This search looks for the uniaxial strain along y that gives Tl2S (antifluorite) a volume per atom of 32.2 Å³ ± 0.2 Å³. The runs are made with PBE in the unnamed code. Results can be obtained at -3.65, -2.19, 0 and +5.47 % only.

The search begins at 0 %, which gives 33.4 Å³.

So far the value is too high. It is known that stretching a crystal usually gives it more volume. This points to −3.65 % as the next setting. The result is 32.2 Å³.

This matches the target of 32.2 Å³ within the tolerance. The search stops here.